# Search over biaxial strain in its plane for a chosen film height of ZnCl2 (single layer)

Question: at which biaxial strain in its plane does the film height of ZnCl2 (single layer) reach 2.80 Å, within 0.01 Å? Answered with PBE calculations in VASP. The available settings are -2, -1, 0, +1 and +2 %, and no runs can be made at other values.

Starting at 0 %, the result is 2.74 Å. Below target. To find the direction, a second run at +2 %: 2.69 Å.

From a linear estimate, the target lies at about -2.4 %. Running the nearest setting, -2 %: 2.80 Å. That lies close enough to the target of 2.80 Å, and the search stops here after three runs.